We have 13 crystals of space group P4/mmm and want one whose mean nearest-neighbour distance is 2.24 Å, give or take 0.03 Å. The mean nearest-neighbour distance is calculated with PBEsol in VASP 6.6.1, one candidate at a time. Each candidate's mean atomic mass is known in advance, and the list is below.

```
candidate   mean atomic mass (u)
MnFe2Co                       56
Sr2CrCoO6                     38
ZrWSe4                        98
TaCu6W                        93
Fe2CoPt5                     143
NbSnPb2O6                     72
Al5InN6                       28
Na2AlTlCl6                    49
Ti2CuW                        86
CoCu3                         62
Sc2V2NiAg                     60
Mg2CdSnS4                     51
LiCu4As2P                     55
```

For crystals of space group P4/mmm, past results suggest that a larger mean nearest-neighbour distance usually comes with a higher mean atomic mass. We pick candidates with that in mind.

The first candidate is Ti2CuW, and it gives 2.68 Å. That is too high, so we moved to a crystal with a lower mean atomic mass: Al5InN6, at 28 u. It gives 2.00 Å. Going by a linear estimate from the last two results, the target lies at a mean atomic mass of about 48 u. The best match left is Na2AlTlCl6 at 49 u, giving 2.65 Å. A straight line through the last two results puts the target at a mean atomic mass of about 36 u. Of the candidates left, Sr2CrCoO6 comes closest, with 38 u, and it gives 2.02 Å. We are stopping the search at this point. Based on what we have computed and on the rule we followed, the wanted mean atomic mass lies somewhere between 38 u and 49 u. None of the candidates still untried sits in that interval. For the record, Sr2CrCoO6's value of 2.02 Å was the closest we got.